Target: a density of states near the Fermi level of 0.582 states/eV per atom for NiSi (Pnma), within 0.009 states/eV per atom. Setting varied: thickness of a film with (100) faces. Each run is calculated with PBEsol in VASP. The set of permitted settings is limited to 7.7, 10.2, 12.8 and 15.3 Å.

The initial run is made at 12.8 Å and gives 0.427 states/eV per atom.
This is too low, and one run does not show which way to go. A second run at 15.3 Å gives 0.401 states/eV per atom.
Since the last step led away from the target, the next run goes to the other side, at 7.7 Å, and yields 0.582 states/eV per atom.
This is within the tolerance of the target, and the search ends after three runs.